Goal: find which of 14 crystals that contain lead has an effective electron mass of 0.19 mₑ, within 0.04 mₑ. We calculate the effective electron mass one candidate at a time with LAK in VASP.

The band gaps of the candidates come from earlier calculations and are listed below.

| candidate | band gap (eV) |
|---|---|
| CaPbO3 (I4/mcm) | 0.4 |
| Pb4TeSe2S (I4/mmm) | 0.9 |
| Hf2TiSnPb4O12 (I4mm) | 3.0 |
| ScTaPb2O6 (Pmm2) | 3.1 |
| HfTiPb2O6 (Imm2) | 2.9 |
| SnPbBi2Cl2O4 (Amm2) | 2.1 |
| BaSrZrPbO6 (F-43m) | 2.7 |
| ZrTiPb2O6 (Imm2) | 2.9 |
| ZrAl2PbO6 (R32) | 2.6 |
| CsRbPb2Br6 (P4/mmm) | 2.4 |
| Cs4CdPb3Br12 (Im-3m) | 2.3 |
| Ca2TiPbO6 (Fm-3m) | 2.4 |
| TaPb2BiO6 (R-3) | 2.4 |
| WPb2O5 (C2/m) | 3.4 |

The choice follows a trend from earlier results: in crystals that contain lead, the band gap and effective electron mass mostly rise together, so a larger band gap points to a larger effective electron mass. We start with Cs4CdPb3Br12 and get 0.32 mₑ. Too high. We pick SnPbBi2Cl2O4 with a smaller band gap of 2.1 eV and obtain 0.40 mₑ. The value for SnPbBi2Cl2O4 drifts away from the target. The band gap guides the search only in part, and we proceed. Since the value is too high, we try Pb4TeSe2S, which has a smaller band gap (0.9 eV). Result: 0.18 mₑ. This crystal fits 0.19 mₑ, so the search closes after three runs.